We need the share of Ni replaced by Li that brings the mean nearest-neighbour distance of MgInNi2 (I4/mmm) to 2.7773 Å, within 0.0100 Å. Runs are made with PBE in VASP 6.6.1. Runs are possible at 0, 25, 50, 75 and 100 % only.

First run, at 25 %: 2.6961 Å. The result falls short. A second setting is needed to see the slope. At 50 % we get 2.7483 Å. A linear estimate puts the target near 64 %. The run at 75 %, the nearest available, gives 2.7815 Å. This is within the tolerance. The search ends after three runs.